**Looking through crystals of space group Amm2 that contain oxygen for a given maximum zone-centre phonon frequency without LO shift**

The question is which of 11 crystals of space group Amm2 that contain oxygen reaches a maximum zone-centre phonon frequency without LO shift of 829.38 cm⁻¹ within 5.00 cm⁻¹. Each candidate gets its own PBE calculation in the unnamed code.

Below is the mean nearest-neighbour distance of each candidate, taken from earlier calculations.

| candidate | mean nearest-neighbour distance (Å) |
|---|---|
| ZnBe3O4 | 1.67 |
| SrCaHf2O6 | 2.12 |
| Sr2ZrTiO6 | 2.07 |
| Sr2NbBiO6 | 2.04 |
| VPb2SbO6 | 1.94 |
| Ca2NbBiO6 | 2.02 |
| SrHf2PbO6 | 2.15 |
| TiWO5 | 1.89 |
| VGe2SbO6 | 1.87 |
| Ba2NbBiO6 | 2.15 |
| RbLuTi2O6 | 2.00 |

Among crystals of space group Amm2 that contain oxygen, a larger mean nearest-neighbour distance has mostly gone with a lower maximum zone-centre phonon frequency without LO shift in earlier results, so I let that guide which candidate to try. The first run, on VGe2SbO6, gives 870.91 cm⁻¹. The result is too high. Next is RbLuTi2O6, whose mean nearest-neighbour distance is larger at 2.00 Å, and it gives 725.02 cm⁻¹. Drawing a straight line through the two most recent results, the target corresponds to a mean nearest-neighbour distance of roughly 1.91 Å. Of the candidates left, TiWO5 (1.89 Å) is nearest, and its result is 826.91 cm⁻¹. I stopped here, since this crystal fits the target of 829.38 cm⁻¹.